The minimum direct gap of ZnHgS2 (P6_3mc) should come to 0.607 eV, within 0.006 eV. I searched for the pressure that does this, using PBE+U in VASP 6.6.1. I didn't relax the structures with the method used here. They had been relaxed with r2SCAN beforehand. The calculations can only be done at 0, 1.5, 3 and 4.5 GPa, so those are the values to pick from.

I began with a run at 0 GPa. It came out at 0.525 eV. My first run was at an end of the range. The value came out too low. That leaves settings on one side only, so I moved to 1.5 GPa. It gives 0.570 eV. Drawing a straight line through the last two points gives about 2.7 GPa. The closest I could run was 3 GPa, which gave 0.611 eV. This lies within the tolerance of the target. The search took three runs.

The table below lists every run in order.

| pressure (GPa) | minimum direct gap (eV) |
|---|---|
| 0 | 0.525 |
| 1.5 | 0.570 |
| 3 | 0.611 |